**The elastic constant C11 of crystals that contain germanium and the choice of a suitable crystal**

Using PET-MAD-S 1.6 in UPET, the elastic constant C11 is calculated for one candidate after another, in order to find which of 12 crystals that contain germanium reaches 142.5 GPa within 7.0 GPa. Earlier calculations give the following values of mean nearest-neighbour distance for the candidates.

```
candidate     structure  mean nearest-neighbour distance (Å)
SiGe11             P3m1                                2.446
YCd2Ge2           P-3m1                                2.755
Cd2WGeO6             R3                                2.010
Ru4Si3Ge             R3                                2.391
GeTe                R3m                                2.827
HfPtGe     half-Heusler                                2.651
Zr4CdGeC2         P-6m2                                2.486
Ge5Pb             I-4m2                                2.533
Ge2SnN4             R3m                                1.979
Ti2GeSnC2          P3m1                                2.120
TaSi2Ge2C          P3m1                                2.174
Si7Ge2Sn            R3m                                2.383
```

Among crystals that contain germanium, the elastic constant C11 has in earlier results mostly fallen as the mean nearest-neighbour distance rises, and the search is guided accordingly.

The first candidate is TaSi2Ge2C, whose elastic constant C11 comes out as 185.4 GPa.

The value is too high. Taking Si7Ge2Sn next, whose mean nearest-neighbour distance is 2.383 Å and thus larger, gives 141.9 GPa.

The search is thus complete: this crystal meets the requirement within the tolerance.